Calculations with SCAN in VASP search 8 crystals that contain arsenic for a band gap of 1.5 eV, within 0.1 eV, one candidate at a time. We take the geometries from an earlier relaxation with r2SCAN. The table below lists the mean atomic mass of each candidate, which is already known.

| candidate | structure | mean atomic mass (u) |
|---|---|---|
| AlGaAsP | R3m | 50.65 |
| AlIn5As3P3 | P3m1 | 76.56 |
| Ag6AsPSe8 | Pm | 86.56 |
| AlGa2Sb2As | C222_1 | 80.81 |
| AlIn4As2P3 | R3m | 72.90 |
| Au2As2P | C2/m | 114.95 |
| In5As4N | R3m | 88.78 |
| GaIn5As6 | P-4m2 | 91.11 |

For crystals that contain arsenic, earlier results link a higher mean atomic mass to a smaller band gap in most cases, and the search relies on this link.

1. The search starts with GaIn5As6, whose band gap comes out at 0.0 eV.
2. Too low, so we pick a crystal with a lower mean atomic mass. The choice is AlGaAsP, at 50.65 u, which gives 1.6 eV.

This matches the target of 1.5 eV, and the search stops after two runs.